At which strain along [111] under uniaxial stress does the volume per atom of TaC (rock salt) reach 11.14 Å³, within 0.01 Å³? We answer this with PET-OMat-S calculations in UPET. Only the settings -3, -2, -1 and 0 % are available for runs.

A first run at -3 % returns 11.09 Å³. So far the result is too low. We know that stretching a crystal usually gives it more volume. This points to -1 % as the next setting, which gives 11.18 Å³. Fitting a straight line to the last two results puts the target near -1.9 %. The run at -2 %, the nearest setting, gives 11.14 Å³. The value is close enough to the target, so the search ends after three runs.